Which of the crystals that contain nitrogen has the wanted band gap

The aim is to find, among 10 crystals that contain nitrogen, one with a band gap of 0.9 eV, within 0.1 eV. Candidates are calculated one at a time with LDA in FLEUR. PBEsol was used beforehand to relax the crystal structures.

The table lists the mean atomic mass of each candidate, which is already known.

| candidate | structure | mean atomic mass (u) |
|---|---|---|
| ZrCrCN | P4/mmm | 42.31 |
| Hf3CuN4 | Pm-3m | 81.88 |
| AlN | wurtzite | 20.49 |
| HfNbN2 | P-6m2 | 74.85 |
| ScGaN2 | R-3m | 35.67 |
| Al2PN | R3m | 24.74 |
| Sc2InN3 | P2_1/m | 41.13 |
| Sc2AlN3 | C2/c | 26.49 |
| SrTiN2 | P4/nmm | 40.88 |
| Ru6CN2 | P312 | 71.83 |

Guiding the choice here is a trend from earlier results for crystals that contain nitrogen, in which a higher mean atomic mass mostly comes with a smaller band gap. Hf3CuN4 is the first candidate. Its band gap is 0.0 eV. Since the result is too low, Ru6CN2 is chosen for its lower mean atomic mass (71.83 u). It gives 0.0 eV. Sc2InN3 follows, as its mean atomic mass of 41.13 u is lower and the last result was too low. The result is 1.2 eV. Using a straight line through the last two results, the target mean atomic mass is about 48.80 u. Among the remaining candidates ZrCrCN is closest, at 42.31 u, and yields 0.0 eV. Across four runs, the search did not find the wanted crystal. Going by the results and the guiding rule, its mean atomic mass ought to be between 41.13 u and 42.31 u. None of the untried candidates is in that range. The closest result came from Sc2InN3, at 1.2 eV.